Which pressure gives MoB2 (P6_3/mmc) the desired mean nearest-neighbour distance

We ask at which pressure the mean nearest-neighbour distance of MoB2 (P6_3/mmc) reaches 1.938 Å, within 0.001 Å. PW91 calculations in VASP answer this. Calculations are available only at 0, 4, 8 and 16 GPa.

At 8 GPa, the result is 1.923 Å.

The value so far is too low. Since pressure usually brings the atoms closer together, the next run uses 4 GPa. It gives 1.930 Å.

A straight line through the last two runs reaches the target at about -0.6 GPa. The nearest available setting is 0 GPa. It gives 1.938 Å.

The tolerance is met, and the search ends here.